## Target volume per atom for TiSi3O8 (P3m1): search over share of Si replaced by Sn

At which share of Si replaced by Sn does the volume per atom of TiSi3O8 (P3m1) come to 27.523 Å³, within 0.400 Å³? Calculations with PBEsol in the unnamed plane-wave code are used to answer this. Runs can be performed at 0, 33.3, 66.7 and 100 %, and at no other setting.

The search starts at 0 %, with a result of 18.710 Å³. The first run used the extreme setting at one end of the available range, and its value was already too low. Only settings on one side of it could therefore raise the value, and the next run used 33.3 %, which gave 21.436 Å³.

Not far enough yet, though in the right direction. At 100 %, further along, the result is 27.611 Å³. The run at 100 % gives 27.611 Å³, which meets the target of 27.523 Å³. The search took three runs. Interpolation between the runs gives about 99.0 % as the setting for exactly 27.523 Å³.

The following table summarizes every run described in the text, in the sequence in which it was performed.

```
share replaced (%),volume per atom (Å³)
0,18.710
33.3,21.436
100,27.611
```